Finding the pressure that gives Al8C3N4 (R-3m) a chosen mean nearest-neighbour distance

For Al8C3N4 (R-3m), the question is which pressure brings the mean nearest-neighbour distance to 1.875 Å within 0.001 Å. Calculations with MACE-MPA-0 in MACE were used to find out. In practice, runs were possible at the following settings and no others: 0, 2.5, 5 and 10 GPa.

The first run, at 0 GPa, gives 1.904 Å. It is known that pressure usually brings the atoms closer together. As the result up to this point was too high, this pointed towards 2.5 GPa, which gave 1.896 Å.

The last two runs, joined by a straight line, point to about 9.1 GPa. At 10 GPa, the closest setting to that, the value is 1.875 Å. This lies close enough to the target of 1.875 Å, and the search was therefore stopped after three runs.